The task is to find which of 10 films with (010) faces that contain arsenic has an ionisation energy of 5.562 eV, within 0.020 eV. The ionisation energy is calculated for one candidate at a time, with LDA in GPAW. The following table gives the mean nearest-neighbour distance of each candidate. The values come from earlier calculations.

| candidate | crystal structure | film | mean nearest-neighbour distance (Å) |
|---|---|---|---|
| Ga2InAs3(010) | Imm2 | 12.2 Å | 2.4535 |
| In3As2P(010) | Imm2 | 6.3 Å | 2.5565 |
| AlIn2As2P(010) | Cm | 4.1 Å | 2.3985 |
| AlIn3As4(010) | Cm | 8.4 Å | 2.5114 |
| GaAlAs2(010) | Cm | 7.9 Å | 2.4104 |
| Al2In2As3P(010) | Cm | 4.1 Å | 2.3959 |
| BaZn2As2(010) | Pnma | 4.2 Å | 2.5393 |
| AlGa2In2As5(010) | Cm | 6.1 Å | 2.4673 |
| Ga3AlAs4(010) | Cm | 7.9 Å | 2.4108 |
| AlGa4As5(010) | Cm | 6.0 Å | 2.4301 |

The choice of candidates is guided by earlier results. For films with (010) faces that contain arsenic, those with a larger mean nearest-neighbour distance mostly have a lower ionisation energy.

The search starts with In3As2P(010). The result is 5.199 eV. This is below the target. The next crystal is AlIn3As4(010), whose mean nearest-neighbour distance of 2.5114 Å is smaller. It gives 5.217 eV. The value is below the target. The next candidate should have a smaller mean nearest-neighbour distance. AlGa2In2As5(010) has 2.4673 Å, and it gives 5.236 eV. Too low a value calls for a smaller mean nearest-neighbour distance. The next candidate is AlGa4As5(010), at 2.4301 Å. The result is 5.275 eV. The target is higher than this. A smaller mean nearest-neighbour distance is needed. AlIn2As2P(010), with 2.3985 Å, yields 5.546 eV. The result matches the target of 5.562 eV within the tolerance. The search ends with this crystal.